The goal is the strain along [11-20] under uniaxial stress that brings the volume per atom of Sr5Bi3 (P6_3/mcm) to 39.535 Å³, with a tolerance of 0.020 Å³. The runs use PET-OMat-S in UPET. The search is limited to the settings -0.75, 0, +0.75 and +1.5 %.

At 0 %, the first calculation yields 39.372 Å³. Because stretching a crystal usually gives it more volume, a result that is too low points to +1.5 % as the next setting. That run gives 39.684 Å³. From a linear estimate on the last two points, the target lies at about +0.78 %. The run at the nearest setting, +0.75 %, gives 39.525 Å³. With the result inside the tolerance around the target of 39.535 Å³, the search finishes after three runs.